Picking out a crystal with the right degree of spin polarisation near the Fermi level from crystals that contain cobalt

Among 10 crystals that contain cobalt, we look for one whose degree of spin polarisation near the Fermi level comes to 73.52 %, allowing 3.00 % either way. We calculate the degree of spin polarisation near the Fermi level with LDA in CP2K, one crystal at a time. Before these calculations, the crystal structures had been relaxed with PBE. Before we start, it helps to look at the known mean atomic mass of each candidate, listed below.

| candidate | structure | mean atomic mass (u) |
|---|---|---|
| AlCoNi | half-Heusler | 48 |
| TiMnCo2 | Heusler | 55 |
| CoAg | WC type | 83 |
| ZrCoH3 | Cmcm | 31 |
| Al3Co4Si | R3 | 43 |
| Co4Cu3Ag | I4/mmm | 67 |
| FeCo2Ni | Cmmm | 58 |
| Ti3Co3SiGe2 | P-62m | 55 |
| Fe5Co | P-3m1 | 56 |
| VCo2Sn | Heusler | 72 |

Earlier results for crystals that contain cobalt show that those with a higher mean atomic mass mostly have a higher degree of spin polarisation near the Fermi level as well. We can use this to guide our choice among the candidates.

We begin the search with Ti3Co3SiGe2. The result is 4.65 %.

Too low, so next comes CoAg with a higher mean atomic mass of 83 u, giving 76.94 %.

To bring the value down, a crystal with a lower mean atomic mass is needed. VCo2Sn, with a mean atomic mass of 72 u, gives 71.30 %.

Because this result is within the tolerance, this crystal is the one we were looking for.